Selecting from crystals of space group Cm by target density

Target: a density of 3.270 g/cm³, within 0.100 g/cm³, among 12 crystals of space group Cm. Each candidate is calculated in turn using PET-OMAD-S in UPET.

The candidates are listed below with their mean atomic mass, which is already known.

| candidate | mean atomic mass (u) |
|---|---|
| YScAlN3 | 34 |
| Si2Sn | 58 |
| Hf5Nb | 164 |
| GaB3P2N2 | 24 |
| Al3Ga2InN6 | 35 |
| Al2CdSnSb4 | 97 |
| Si9Ge2Sn | 43 |
| Cd2Cu4Sn2Te7S | 103 |
| Al3Ga3InAs7 | 66 |
| Al4BSb2As3 | 59 |
| ScAl3N4 | 23 |
| AlGa3InAs5 | 73 |

The choice is guided by earlier results for crystals of space group Cm: where the mean atomic mass is higher, the density is mostly higher too. A first calculation, for Si2Sn, gives 3.975 g/cm³. Above target. Next is Si9Ge2Sn, whose mean atomic mass is lower, at 43 u. It returns 3.335 g/cm³. This crystal is the one sought, and the search ends.